A crystal with a minimum optical phonon frequency of 139.07 cm⁻¹, within a tolerance of 4.00 cm⁻¹, is sought among 11 crystals of space group I4/mmm. Calculations are performed one crystal at a time, with PBEsol in Quantum ESPRESSO. For each candidate, the bulk modulus has been obtained in earlier calculations. These values are listed here.

| candidate | bulk modulus (GPa) |
|---|---|
| AuPdSn | 129.71 |
| ZrFe2Si2 | 198.13 |
| La2Hg | 38.12 |
| SrAg2Si2 | 84.50 |
| TiW2 | 230.19 |
| BaZn2Si2 | 71.37 |
| ScAg2 | 105.18 |
| SrAg2Ge2 | 73.32 |
| HfPd2 | 182.01 |
| ScAu2 | 139.95 |
| ScCu2 | 116.52 |

For crystals of space group I4/mmm, earlier results indicate that the minimum optical phonon frequency is mostly higher where the bulk modulus is higher. The candidates are chosen on this basis. The search begins with La2Hg, giving 68.68 cm⁻¹. To bring the value up, the next pick had a higher bulk modulus. It was ScAu2, whose bulk modulus was 139.95 GPa, and the result was 98.82 cm⁻¹. Being below the target, the result points to a higher bulk modulus. For ZrFe2Si2 (bulk modulus 198.13 GPa), the calculation gave 161.67 cm⁻¹. A linear estimate from the last two points places the target near a bulk modulus of 177.21 GPa. The closest remaining candidate is HfPd2, at 182.01 GPa, which yielded 137.09 cm⁻¹. This crystal reproduces 139.07 cm⁻¹ within the tolerance and is therefore the one that was looked for.